The minimum optical phonon frequency of AlN (wurtzite) should reach 232.6 cm⁻¹, within 0.5 cm⁻¹. The strain along [0001] under uniaxial stress needed for this is found from PBE calculations in VASP 6.6.1. Calculations are available only at the following settings: -2, -1, 0, +1 and +2 %.

A first run is made at 0 %. It gives 237.2 cm⁻¹. A second run is needed to find the direction, since the value is too high. At +2 % it gives 232.8 cm⁻¹. The target of 232.6 cm⁻¹ is thus met within the tolerance, and the search stops here.